Target transverse speed of sound among crystals that contain arsenic

The question is which of 16 crystals that contain arsenic has a transverse speed of sound of 3.6 km/s, within 0.1 km/s. The transverse speed of sound is calculated for one candidate at a time with PET-MAD-S 1.6 in UPET.

The mean nearest-neighbour distance of each candidate, known from earlier calculations, is listed in the table below.

```json
[
  {"candidate": "Ga2In4Sb3As3 (Cm)", "mean nearest-neighbour distance (Å)": 2.6138},
  {"candidate": "CuAsS2 (Pnma)", "mean nearest-neighbour distance (Å)": 2.2398},
  {"candidate": "GaAs (zinc blende)", "mean nearest-neighbour distance (Å)": 2.4565},
  {"candidate": "AlGa4As3N2 (R3m)", "mean nearest-neighbour distance (Å)": 2.1649},
  {"candidate": "NbMoAs4 (Cm)", "mean nearest-neighbour distance (Å)": 2.5814},
  {"candidate": "Ga2In2SbAs2P (Pm)", "mean nearest-neighbour distance (Å)": 2.4899},
  {"candidate": "InAs (zinc blende)", "mean nearest-neighbour distance (Å)": 2.6426},
  {"candidate": "Al3B5As8 (Cm)", "mean nearest-neighbour distance (Å)": 2.0684},
  {"candidate": "Al7Sb6As (R3m)", "mean nearest-neighbour distance (Å)": 2.6277},
  {"candidate": "Al2GaAsN2 (I-4m2)", "mean nearest-neighbour distance (Å)": 2.0243},
  {"candidate": "MgSnAsP (R3m)", "mean nearest-neighbour distance (Å)": 2.5516},
  {"candidate": "LiAsSe2 (P4/mmm)", "mean nearest-neighbour distance (Å)": 2.6422},
  {"candidate": "Al3B2AsP4 (R3m)", "mean nearest-neighbour distance (Å)": 2.1670},
  {"candidate": "Ga4SbAs3 (P-43m)", "mean nearest-neighbour distance (Å)": 2.4954},
  {"candidate": "Al8As5P3 (Cm)", "mean nearest-neighbour distance (Å)": 2.4072},
  {"candidate": "Ga3InSb2As2 (Fmm2)", "mean nearest-neighbour distance (Å)": 2.5513}
]
```

Previous calculations on crystals that contain arsenic mostly show a lower transverse speed of sound for those with a larger mean nearest-neighbour distance. The search was guided accordingly. First, Al2GaAsN2 is tried, giving 3.8 km/s. The result is above the target. Al3B5As8, whose mean nearest-neighbour distance is larger (2.0684 Å), is calculated next, and 3.6 km/s is obtained. This crystal matches the target of 3.6 km/s within the tolerance and is taken as the result of the search.